Calculations with PBEsol+D3, performed in GPAW 26.7.0, are used to determine the pressure at which the lattice parameter c of K2SrH2Br2 (P4/mmm) equals 8.79 Å to within 0.05 Å. Within this study, a crystal can be evaluated at 0, 2, 4 and 8 GPa only.

The initial setting is 0 GPa. This gives 9.83 Å.

So far the value is too high. It is known that pressure usually shortens the lattice parameters. The search therefore moves to 2 GPa, and the result is 9.32 Å.

Drawing a straight line through the two most recent points, one expects the target at roughly 4.1 GPa. The run at 4 GPa, the nearest available setting, gives 9.07 Å.

The last two results, joined by a straight line, point to about 6.2 GPa. Calculation at the nearest available setting, 8 GPa, returns 8.76 Å.

This agrees with the target of 8.79 Å within the tolerance, and the search ends after four runs.

The complete set of runs, arranged in the order in which they were made, is given in the table below.

| pressure (GPa) | c (Å) |
|---|---|
| 0 | 9.83 |
| 2 | 9.32 |
| 4 | 9.07 |
| 8 | 8.76 |